## Volume per atom of Li2NbAgO4 (P-6m2) as a function of pressure

The aim here is to find the pressure at which Li2NbAgO4 (P-6m2) has a volume per atom of 11.5 Å³, within 0.1 Å³. The volume per atom was calculated with PBEsol in VASP 6.6.1. Only the settings 0, 4, 8 and 12 GPa are accessible in these calculations.

Starting at 0 GPa, we obtain 12.7 Å³. Our value is too high. We know that pressure lowers the volume per atom, so the next setting to try is 4 GPa, and it yields 12.0 Å³. Fitting a straight line to the last two points gives an estimate of about 6.9 GPa. The next run is at the nearest available setting, 8 GPa, and gives 11.5 Å³. That result lies within the tolerance, so the search stops after three runs.